For Mg2ZnCdO4 (P4/mmm), the biaxial strain in the (100) plane is sought at which the mean nearest-neighbour distance comes to 2.1948 Å, with a tolerance of 0.0020 Å. Each run uses PBE as implemented in VASP 6.6.1. The available runs are restricted to the settings -1.5, -1, -0.5 and 0 %.

A first calculation at 0 % gives 2.2276 Å. It is known that stretching a crystal usually moves its atoms apart. With the present value too high, the appropriate next setting is -0.5 %, and it gives 2.2165 Å. The last two results, joined by a straight line, reach the target at roughly -1.48 %. At -1.5 %, the nearest available setting, the result is 2.1942 Å. The result agrees with the target of 2.1948 Å within the tolerance, so no further run is needed.